We look for the pressure that brings the density of Si4SnC5 (P3m1) to 4.301 g/cm³, within 0.006 g/cm³, using PET-OMAD-S calculations in UPET. Each candidate setting must come from this list: 0, 1.5, 3 and 6 GPa.

The first run, at 0 GPa, gives 4.239 g/cm³. So far the result is too low, and physics points the way: pressure raises the density. The search therefore tries 3 GPa and obtains 4.303 g/cm³. The value falls inside the tolerance around the target, which ends the search after two runs. Exactly 4.301 g/cm³ would come, by interpolation between the runs, at about 2.91 GPa.